### WMoSe2S2 (single layer): finding the biaxial strain in its plane that gives the wanted minimum direct gap

The task: find the biaxial strain in its plane at which WMoSe2S2 (single layer) has a minimum direct gap of 1.720 eV, within 0.020 eV. We use r2SCAN+rVV10 in the unnamed plane-wave code for each run. Keep the available settings in mind. They are 0, +0.8, +1.6 and +3.2 %, and nothing in between.

We start at 0 %. The result is 1.758 eV. Since the first setting was at the end of the list and gave a value that is too high, the remaining settings all lie on one side. We take +0.8 %. The result is 1.663 eV. Neither 0 % nor +0.8 % gives a result within the tolerance. These two settings sit next to each other, and 1.720 eV lies between what they give. So there is no setting left to try. The nearest result comes from 0 %: 1.758 eV. Joining the two results with a straight line gives about +0.32 % for the target.